For Si (diamond), the question is which share of Si replaced by Ge gives a lattice parameter a of 5.665 Å within 0.007 Å. It is answered with PBEsol calculations, run in GPAW. Only the settings 0, 37.5, 50, 87.5 and 100 % are available for runs.

At 87.5 %, the first run yields 5.651 Å. With the result too low and only one point so far, a second run at 37.5 % is needed. It yields 5.527 Å.

The result moved further from the target, so the next setting is 100 %, on the other side. It gives 5.687 Å. The search ends without a match. The target, 5.665 Å, lies between the results of the neighbouring settings 87.5 % and 100 %, and both miss it by more than the tolerance. The nearest is 87.5 % at 5.651 Å, and linear interpolation places the target near 92 %.